# Which of the films that contain tungsten has the wanted surface energy

PBE calculations in SIESTA are run one candidate at a time to find which of 9 films that contain tungsten has a surface energy of 4.18 J/m², within 0.08 J/m².

Values of the mean nearest-neighbour distance from earlier calculations are collected below for all candidates.

| candidate | crystal structure | film | mean nearest-neighbour distance (Å) |
|---|---|---|---|
| WMoN(110) | I4_1md | 6.0 Å | 2.015 |
| WP(110) | I4_1md | 3.4 Å | 2.410 |
| NbWMo(010) | Fmm2 | 4.6 Å | 2.631 |
| W2Mo(001) | I4/mmm | 9.5 Å | 2.670 |
| IrWO4(100) | P-42_1m | 9.2 Å | 1.919 |
| Ni4W(001) | I4/m | 7.1 Å | 2.461 |
| W3Mo2(100) | C2/m | 13.0 Å | 2.651 |
| WN(10-10) | wurtzite | 7.5 Å | 1.989 |
| Rh3W(0001) | P6_3/mmc | 10.8 Å | 2.625 |

Guiding the choice here is a trend from earlier results for films that contain tungsten, in which a larger mean nearest-neighbour distance mostly comes with a higher surface energy. NbWMo(010) is the first candidate. Its surface energy is 2.84 J/m². Too low. Next comes W2Mo(001), whose mean nearest-neighbour distance is larger at 2.670 Å, and it gives 4.20 J/m². This matches the target of 4.18 J/m² within the tolerance, and after two runs the crystal sought has been found.